### Using strain along [0001] under uniaxial stress to steer HfB2 (P6/mmm) toward a chosen volume per atom

The aim is to find the strain along [0001] under uniaxial stress at which HfB2 (P6/mmm) has a volume per atom of 9.780 Å³, to within 0.009 Å³. The runs use PBEsol in VASP. We can only run the calculations at -1.6, -0.8, 0, +0.8 and +1.6 %.

The search opens with a run at 0 %, which gives 9.730 Å³.

The value so far is too low. Since stretching a crystal usually gives it more volume, we move to +0.8 %, which gives 9.777 Å³. That result is close enough to the target of 9.780 Å³, and we stop after two runs.